We now seek, among 14 crystals of 5 elements, a crystal with a density of states near the Fermi level of 0.498 states/eV per atom, allowing 0.020 states/eV per atom. The density of states near the Fermi level is obtained with PBEsol in VASP 6.6.1 for one candidate after another. Before these calculations were made, the structures were relaxed with PBE, a different method. The following table lists the known mean atomic mass of every candidate.

<table>
<tr><th>candidate</th><th>mean atomic mass (u)</th></tr>
<tr><td>BaYFeCuO5 (P4mm)</td><td>47.3</td></tr>
<tr><td>AlGa3AsPN2 (Cm)</td><td>46.3</td></tr>
<tr><td>Co2Pd2Te2SeS (P3m1)</td><td>87.1</td></tr>
<tr><td>BaSrRuPbO6 (I-4)</td><td>62.9</td></tr>
<tr><td>Pd2Pt2Te2SeS (P3m1)</td><td>121.2</td></tr>
<tr><td>SrTiNbSnO6 (F-43m)</td><td>44.3</td></tr>
<tr><td>BaSrHfRuO6 (F-43m)</td><td>60.1</td></tr>
<tr><td>Ga3SbAsPN2 (Cm)</td><td>58.1</td></tr>
<tr><td>BaSrRuSnO6 (I-4)</td><td>54.1</td></tr>
<tr><td>Ni2Pd2Te2SeS (P3m1)</td><td>87.1</td></tr>
<tr><td>Y2Re4SiGeC2 (Amm2)</td><td>104.7</td></tr>
<tr><td>SrCaTiNbO6 (F-43m)</td><td>36.4</td></tr>
<tr><td>BaSrSnPbO6 (Pmm2)</td><td>64.7</td></tr>
<tr><td>BaSrTiRuO6 (F-43m)</td><td>47.0</td></tr>
</table>

Among crystals of 5 elements, a higher mean atomic mass has mostly gone together with a higher density of states near the Fermi level in earlier results, and the search makes use of this.

For SrCaTiNbO6, the first candidate, the calculation gives a density of states near the Fermi level of 0.204 states/eV per atom.

Too low. Following the rule of thumb, we choose BaSrSnPbO6, whose mean atomic mass of 64.7 u is higher, and find 0.059 states/eV per atom.

Against expectation, BaSrSnPbO6 ends up further from the target. The mean atomic mass is a guide, not a law, and the search continues. To bring the value up, we move to a higher mean atomic mass and take Pd2Pt2Te2SeS, at 121.2 u. The calculation gives 0.513 states/eV per atom.

With this, the crystal that matches the target of 0.498 states/eV per atom has been found.